Searching crystals with the Heusler structure for a wanted Fermi velocity

We want to find which of 11 crystals with the Heusler structure has a Fermi velocity of 6.284 ×10⁵ m/s, within 0.400 ×10⁵ m/s. We calculate the Fermi velocity for one candidate at a time with PBEsol in GPAW.

Each candidate's volume per atom is known from earlier calculations. The values are as follows.

<table>
<tr><th>candidate</th><th>volume per atom (Å³)</th></tr>
<tr><td>Ni2ReSi</td><td>11.83</td></tr>
<tr><td>Be2CoNi</td><td>8.57</td></tr>
<tr><td>CdRh2Sn</td><td>16.14</td></tr>
<tr><td>AlCo2W</td><td>12.36</td></tr>
<tr><td>Al2CuIr</td><td>13.32</td></tr>
<tr><td>NiCu2Sb</td><td>13.72</td></tr>
<tr><td>VFe2Sn</td><td>12.92</td></tr>
<tr><td>Li2InCd</td><td>17.84</td></tr>
<tr><td>MgCdAg2</td><td>17.77</td></tr>
<tr><td>CaZn2Ag</td><td>18.33</td></tr>
<tr><td>SrCaHg2</td><td>28.28</td></tr>
</table>

Earlier results for crystals with the Heusler structure show that those with a larger volume per atom mostly have a higher Fermi velocity. I use this to guide the choice.

We begin the search with AlCo2W. Its Fermi velocity comes out as 2.142 ×10⁵ m/s. Because the result is too low, we move to a larger volume per atom and choose MgCdAg2 (17.77 Å³). Its result is 13.747 ×10⁵ m/s. A straight line through the last two results places the target at a volume per atom of about 14.29 Å³. Of the remaining candidates, NiCu2Sb comes closest (13.72 Å³), and it gives 6.642 ×10⁵ m/s. This matches 6.284 ×10⁵ m/s within the tolerance, so the search ends here after three runs.